**Picking one of the crystals that contain zirconium by its effective electron mass**

Which of 11 crystals that contain zirconium has an effective electron mass of 0.794 mₑ, within 0.020 mₑ? The effective electron mass is calculated with PBEsol in CP2K, one candidate at a time. Structural relaxation was done first, with PBE, and the calculations here were run on the resulting structures.

Here are the band gaps of all candidates, taken from earlier calculations.

| candidate | structure | band gap (eV) |
|---|---|---|
| Zr2Sn3O10 | Cmmm | 2.0 |
| BaCaZr2O6 | P4/mmm | 3.1 |
| SrZrAl2O6 | R32 | 3.5 |
| BaZrO3 | I4/mcm | 3.0 |
| ZrSiGeO6 | P2 | 4.4 |
| Zr5SnN8 | R-3m | 1.1 |
| SrZr2PbO6 | Cm | 3.5 |
| ZrHf3O8 | Amm2 | 4.3 |
| MgZrO3 | I4/mcm | 1.9 |
| Ba3ZrSnPbO9 | Amm2 | 0.7 |
| Zr3HfO8 | Pmm2 | 4.1 |

The choice is guided by a trend seen earlier for crystals that contain zirconium. Those with a larger band gap mostly show a larger effective electron mass.

First calculated: SrZr2PbO6, giving 0.647 mₑ.

The result is too low. We move to a crystal with a larger band gap, Zr3HfO8 (4.1 eV), which gives 0.804 mₑ.

Since this lies within the tolerance, the search ends with this crystal.